At which share of Ni replaced by Pt does the shear modulus of Co4Ni3Cu5 (Pmm2) reach 61.9 GPa, within 0.3 GPa? This is determined by calculations with PET-OMat-S in UPET. The available settings are limited to 0, 33.3, 66.7 and 100 %.

Starting at 66.7 %, a value of 61.1 GPa is found.

This is too low. The direction is not known from one run, so a second run is made at 33.3 %. It gives 61.8 GPa.

This meets the target: 33.3 %, with 61.8 GPa, after two runs.